# Finding a crystal of chosen ionisation energy among films with (001) faces

The aim is to find, among 9 films with (001) faces, one with an ionisation energy of 6.8 eV, to within 0.1 eV. The ionisation energy is calculated with PBEsol in the unnamed code, one candidate at a time. The table sets out the mean nearest-neighbour distance of every candidate, as known from earlier calculations.

| candidate | crystal structure | film | mean nearest-neighbour distance (Å) |
|---|---|---|---|
| LaRhO3(001) | Pnma | 5.4 Å | 2.063 |
| BaTiS4(001) | C2/c | 5.6 Å | 2.299 |
| WPbO4(001) | I4_1/a | 11.9 Å | 1.910 |
| BaO(001) | rock salt | 8.2 Å | 2.656 |
| Ba2SrS3(001) | Immm | 13.2 Å | 3.001 |
| NaMgF3(001) | Pnma | 10.7 Å | 2.024 |
| ThGeO4(001) | I4_1/a | 14.3 Å | 1.870 |
| Pb2TeSe(001) | C2/m | 21.8 Å | 3.026 |
| RhAsTe(001) | – | 12 Å, As at the surface | 2.477 |

In films with (001) faces, as earlier results show, a lower ionisation energy mostly accompanies a larger mean nearest-neighbour distance. The search uses this as a guide.

Candidate one is LaRhO3(001): 4.4 eV.

The result falls short, so a smaller mean nearest-neighbour distance is tried: ThGeO4(001), at 1.870 Å, gives 6.8 eV.

This crystal is the one sought, and the search ends.